The question for Ta2Nb2CN3 (I4/mmm) is at which pressure its change in volume per atom reaches −1.00 %, within 0.10 %. We are answering it with CHGNet 0.3.0 calculations in the chgnet package. The available settings are 2.5, 5, 7.5 and 10 GPa, and nothing in between can be run.

We started at 5 GPa and got −2.00 %.

Too low so far. To see which way the value moves, we ran a second point at 7.5 GPa and got −3.00 %.

Drawing a straight line through the last two results puts the target near 2.5 GPa. We ran the closest available setting, 2.5 GPa, and got −1.03 %.

With that inside the tolerance, we can stop. The search used three runs altogether.

Below is the complete list of runs, kept in the order they were made.

| pressure (GPa) | change in volume (%) |
|---|---|
| 5 | −2.00 |
| 7.5 | −3.00 |
| 2.5 | −1.03 |